## Finding the share of Y replaced by Al that gives Y3Sc4N7 (C2/m) a desired lattice parameter c

At which share of Y replaced by Al does the lattice parameter c of Y3Sc4N7 (C2/m) come to 9.68 Å, within a tolerance of 0.03 Å? To answer this, a series of PET-OMAD-S calculations was run in UPET 0.3.1. Calculations are available only at 0, 33.3, 66.7 and 100 %, so the answer can be given only in terms of these settings.

The search begins at 100 %, where the calculation yields 9.20 Å. With the first run at one end of the range producing a value that was too low, only settings lying on one side were left to examine. Of these, 66.7 % came next, and the result was 9.50 Å. From a straight line through the last two results, the target should be reached at about 47 %, and the run at the nearest available setting, 33.3 %, yields 9.68 Å. With this value inside the tolerance, the search is complete, having taken three runs in total.